## Selecting among crystals of three elements by effective electron mass

Which of 14 crystals of three elements has an effective electron mass of 0.310 mₑ, within 0.040 mₑ? Calculations in VASP with SCAN answer this, one candidate after another. The geometries come from an earlier relaxation with r2SCAN, a separate method.

The minimum direct gap of every candidate is known from earlier calculations. It is shown below.

```
candidate,minimum direct gap (eV)
ThPtSn (half-Heusler),0.71
GeSn3O8 (P312),2.76
Si3Ge3N8 (Pm),3.82
ScInN2 (P4/nmm),1.02
HfGeO4 (R-3m),5.00
Al3In5N8 (C2/m),1.70
TaSN (C2/m),1.88
Na2SnAs2 (Ibam),1.13
Ge3Sn9O16 (C222),1.80
Al4As3P (Pmm2),1.73
ZrGeO4 (R-3m),5.13
Ge2SnN4 (P2_1/m),1.54
TiSiO4 (P-3m1),3.69
TiGeO4 (P2_1/c),1.90
```

For crystals of three elements, earlier results link minimum direct gap and effective electron mass. When the minimum direct gap is larger, the effective electron mass is mostly larger as well. This guides the search. The search begins with ZrGeO4, which gives 0.722 mₑ. This result is too high. A crystal with a smaller minimum direct gap is tried next. That is TiSiO4, with a minimum direct gap of 3.69 eV. It gives 1.282 mₑ. The value for TiSiO4 went away from the target. This contradicts the rule of thumb. The minimum direct gap is only part of the picture. The search goes on from here. Since the result is too high, the next candidate has a smaller minimum direct gap. It is ThPtSn, whose minimum direct gap is 0.71 eV. The calculation gives 0.068 mₑ. Drawing a straight line through the two latest results gives a minimum direct gap of about 1.30 eV. The nearest candidate left is Na2SnAs2, with a minimum direct gap of 1.13 eV. Its result is 0.534 mₑ. A linear estimate from the last two results points to a minimum direct gap of about 0.93 eV. The closest remaining candidate is ScInN2, with 1.02 eV. Its result is 0.350 mₑ. This is within the tolerance of the target. This crystal is the one we were looking for.